Problem: which of 9 point defects in crystals that contain silicon has a maximum gap near the Fermi level of 5.6 eV, within 0.1 eV? We calculate the maximum gap near the Fermi level one candidate at a time, with LDA in VASP 6.6.1.

Earlier calculations give the distance to the site's neighbours of each candidate. The table below lists these values.

| candidate | crystal structure | defect | mean distance to neighbours (Å) |
|---|---|---|---|
| SiGe | P-3m1 | Pb-doped, cell of 32 atoms | 2.5697 |
| TiSiO4 | Cmmm | Ta-doped, cell of 24 atoms | 1.9636 |
| SiSeS | – | P-doped, sheet, cell of 36 atoms | 2.3023 |
| SiO2 | P4_12_12 | 25% B | 1.4469 |
| Si2N2O | Cmc2_1 | F-doped, cell of 30 atoms | 1.8590 |
| Na2SiO3 | Cmc2_1 | N-doped, cell of 36 atoms | 1.7086 |
| SiGeO4 | Cmmm | In-doped, cell of 24 atoms | 2.0433 |
| TiSiN2O | P2_1 | 25% Sc | 2.0248 |
| TiSi2O6 | C222 | 16.7% F | 1.7486 |

We can use a trend found in earlier results for point defects in crystals that contain silicon. In these crystals, the maximum gap near the Fermi level is mostly smaller where the distance to the site's neighbours is larger. That guides our choice.

The search begins with Ta-doped TiSiO4, which gives 1.1 eV.

The result falls short of the target. The next candidate should have a smaller distance to the site's neighbours. We take SiO2 with 25% B, whose distance to the site's neighbours is 1.4469 Å, and obtain 5.6 eV.

We are done. The answer is SiO2 with 25% B, with 5.6 eV. In total we made two runs.